Among 11 crystals that contain niobium, a crystal with a mean nearest-neighbour distance of 2.5111 Å, within 0.0300 Å, was sought. Candidates were calculated one after another with PBEsol in VASP. The candidates and their known values of mean atomic mass were as follows.

```
candidate,structure,mean atomic mass (u)
NbVWMoO10,Pmm2,41.7
TaNbCu2O6,R-3,49.7
Hf2TiNbO8,Cmm2,52.1
ZrNbO4,R-3m,41.4
NbAl3Mo4,P4/mmm,69.7
Ti2NbCo9,Cmmm,59.9
Ti3NbMoN5,I4mm,40.2
NbFeBi,half-Heusler,119.2
NbAsF,Cmmm,62.3
Nb4AsP3,Fdd2,67.4
NbCr4C5,R-3m,36.1
```

Earlier results for crystals that contain niobium had shown that those with a higher mean atomic mass mostly had a larger mean nearest-neighbour distance. This guided the choice of candidates. First, TaNbCu2O6 was calculated, giving 1.9709 Å. The result fell short of the target, and NbAl3Mo4, whose mean atomic mass was 69.7 u, was chosen for its higher mean atomic mass. It gave 2.6296 Å. A straight line through the last two results put the target at a mean atomic mass of about 66.1 u. Of the remaining candidates, Nb4AsP3 (67.4 u) came nearest and gave 2.5252 Å. With this result, the crystal that had been sought was found after three runs.